The volume per atom of CaYMg4 (P-6m2) is to reach 26.9 Å³, within 0.1 Å³, by a suitable choice of biaxial strain in the (0001) plane. Calculations with PBEsol in VASP find it. We may compute the crystal at -1.6, -0.8, 0, +0.8 and +1.6 % and at no other setting.

We begin at 0 % and obtain 26.3 Å³. Because stretching a crystal usually gives it more volume, a result that is too low calls for +1.6 % next. It gives 26.9 Å³. The result meets the target 26.9 Å³ within the tolerance, so no further run is needed.